## Searching crystals of space group P-62m for a target density of states at the Fermi level

One candidate at a time, PBE calculations in VASP give the density of states at the Fermi level of 12 crystals of space group P-62m, until one reaches 0.595 states/eV per atom within 0.030 states/eV per atom. The candidates and their volumes per atom, as found in earlier calculations, are these:

| candidate | volume per atom (Å³) |
|---|---|
| RuWSi | 14.196 |
| Ga2Ni6B | 11.000 |
| Ti3Co3SiGe2 | 13.477 |
| Ni6Si2B | 10.338 |
| VRuSi | 13.669 |
| Ti3W3SiGe2 | 15.639 |
| Ni6Sn2P | 13.502 |
| Ti3Mo3SiGe2 | 15.620 |
| Ni6Sn2C | 12.558 |
| Ni6Pb2B | 13.677 |
| AlRu3W3Si2 | 14.552 |
| VN | 9.347 |

Earlier results for crystals of space group P-62m show that those with a larger volume per atom mostly have a higher density of states at the Fermi level. This guides the choice among the candidates. The calculation for Ti3Co3SiGe2, the first candidate, gives 0.889 states/eV per atom. This is too high, so a crystal with a smaller volume per atom is next: Ga2Ni6B, with 11.000 Å³. It gives 0.672 states/eV per atom. The last two results, joined by a straight line, reach the target at a volume per atom of about 10.121 Å³. Next comes Ni6Si2B, the closest left at 10.338 Å³, which gives 0.471 states/eV per atom. No crystal meeting the condition was found in three runs. Taken together with the guiding rule, the results narrow the wanted volume per atom to the interval between 10.338 Å³ and 11.000 Å³. The untried candidates all lie outside it, so the search ends. The closest value obtained was 0.672 states/eV per atom, for Ga2Ni6B.